Share of Be replaced by Si required for a target distance to the site's neighbours in Be5Au (F-43m)

This search finds the share of Be replaced by Si for which Be5Au (F-43m) reaches a distance to the site's neighbours of 2.162 Å, with a tolerance of 0.004 Å. Runs use PBE in VASP 6.6.1. Only the following settings are available for runs: 0, 2.5, 5 and 20 %.

The search begins at 2.5 %, with a result of 2.229 Å. The value is above target. To find the direction, the next run is at 20 %: 2.236 Å. That step went the wrong way. At 0 %, on the opposite side, the result is 2.161 Å. The target is met within the tolerance, which ends the search. An interpolation between runs puts the exact value of 2.162 Å near 0.04 %.